On the choice of share of Ge replaced by Si for a given band gap of NbCoGe (half-Heusler)

Calculations with PBEsol, performed in GPAW 26.7.0, are used to determine the share of Ge replaced by Si at which the band gap of NbCoGe (half-Heusler) equals 0.887 eV to within 0.010 eV. Within this study, a crystal can be evaluated at 0, 25, 50, 75 and 100 % only.

At 100 %, the initial calculation yields 0.853 eV. The first run used the extreme setting, and the value it gave is too low. Only settings on one side of the range remain, so 75 % is tried next. It gives 0.858 eV. The previous step went the right way without going far enough. A run at 50 %, beyond it, yields 0.926 eV. The settings 50 % and 75 % are neighbours, and the target of 0.887 eV lies between their results, but neither result is within the tolerance. The closer of the two is 75 %, with 0.858 eV. A linear interpolation between them reaches the target at about 64 %.